This search addresses the strain along [11-20] under uniaxial stress at which YHSe (P-6m2) attains a mean nearest-neighbour distance of 2.455 Å (tolerance 0.001 Å), using VASP 6.6.1 at the r2SCAN level. Only the settings 0, +0.8, +1.6 and +2.4 % were accessible to the calculations.

At 0 %, a value of 2.463 Å is obtained.

The value from the first run at an extreme setting was found to be too high, which left settings on one side only. +1.6 % was taken next and gave 2.455 Å. The tolerance is therefore satisfied, and the search was completed after two runs.